## Searching crystals that contain nitrogen for a target static permittivity

Which of 11 crystals that contain nitrogen has a static permittivity of 8.9, within 0.4? We calculated the static permittivity for one candidate at a time with PBEsol in VASP.

The table gives the band gap of each candidate, taken from earlier calculations.

```
candidate           band gap (eV)
BaSrIN (R3m)                1.486
ScGaN2 (R3m)                2.155
GeN2 (Pa-3)                 2.388
YAlGaN3 (Imm2)              1.520
Al3InN4 (P-43m)             2.466
Al5GaN6 (P31m)              3.716
AlBPN (I2_12_12_1)          0.573
YAl2Ga2InN6 (C2)            1.435
Li9PN2 (R-3m)               0.951
Sc3GaN4 (P-6m2)             1.257
ScAl3N4 (P3m1)              3.006
```

The choice is guided by earlier results for crystals that contain nitrogen: in these, a larger band gap usually comes with a lower static permittivity.

The search starts with BaSrIN, giving 20.0.

That is too high, so next is a crystal with a larger band gap: ScAl3N4, at 3.006 eV. It gives 10.2.

Above the target, hence a larger band gap: Al5GaN6, with 3.716 eV, gives 8.9.

This meets the target of 8.9, so it is the crystal in question.